Of 9 crystals of space group P6_3/mmc, I want the one whose minimum direct gap is 5.18 eV, within 0.20 eV. Calculations with r2SCAN in GPAW 26.7.0 are done for one candidate at a time. Before these calculations, all structures were relaxed with r2SCAN+D3(BJ). The following table gives the known mean atomic mass for every candidate.

```
candidate  mean atomic mass (u)
BiF5                      50.66
GaSe                      74.35
AsF5                      28.32
MoS2                      53.36
GaTe                      98.66
InTe                     121.21
PF5                       20.99
SbF5                      36.12
MoSe2                     84.63
```

Earlier results for crystals of space group P6_3/mmc show that those with a higher mean atomic mass mostly have a smaller minimum direct gap. This guides the choice of the next candidate.

I start with GaSe, which gives 1.48 eV.

Since the value is too low, a lower mean atomic mass is needed. AsF5 has 28.32 u and gives 5.81 eV.

A straight line through the last two results puts the target at a mean atomic mass of about 35.02 u. Of those left, SbF5 comes nearest (36.12 u). It gives 5.10 eV.

With this, the crystal that meets the target of 5.18 eV is found, and the search ends.